# Which of the crystals of space group P3m1 has the maximum zone-centre phonon frequency without LO shift I want?

The task: find among 10 crystals of space group P3m1 one whose maximum zone-centre phonon frequency without LO shift is 710.2 cm⁻¹, within 20.0 cm⁻¹. I worked through the candidates one at a time with SevenNet-l3i5 in SevenNet. The table below lists the volume per atom for every candidate, taken from earlier calculations.

```
candidate	volume per atom (Å³)
Ga2Cu9Au	13.19
RuW3CN3	10.61
Cr2WMoN4	9.35
HfTiC2	13.69
Cd4TeSeS2	29.50
In3CuAg	21.79
Al3NiCu	14.35
MgZnCd2S4	23.90
BaTiS3	23.90
ZrMo3CN3	10.80
```

For crystals of space group P3m1, earlier results show a clear tendency: a larger volume per atom mostly comes with a lower maximum zone-centre phonon frequency without LO shift. I let this guide the choice.

1. I began with HfTiC2 and got 668.2 cm⁻¹.
2. That is too low, so next comes a crystal with a smaller volume per atom: Ga2Cu9Au, with 13.19 Å³. It gives 268.0 cm⁻¹.
3. That step with Ga2Cu9Au took me further from the target, which shows that the volume per atom is not everything. The search goes on. Since the value is too low, I chose Cr2WMoN4, with a volume per atom of 9.35 Å³, which is smaller. The result is 728.5 cm⁻¹.

This crystal fits the target of 710.2 cm⁻¹, and I stopped there after three runs.